We sought the thickness of a film with (11-20) faces at which the density of states near the Fermi level of ZrHfCO (R3m) reaches 0.520 states/eV per atom, within 0.009 states/eV per atom, using PBEsol calculations in VASP 6.6.1. Runs are available at 4.9, 6.5, 8.1 and 9.7 Å and at no other settings.

We began at 6.5 Å, which yields 0.556 states/eV per atom.

Since the first value is above the target and its dependence on the setting is not yet known, a second run at 9.7 Å was made. The result is 0.376 states/eV per atom.

The target therefore lies between the results at 6.5 Å and 9.7 Å, so 8.1 Å, which lies between them, was tried next. It gives 0.522 states/eV per atom.

This lies within the tolerance, and the search ends here.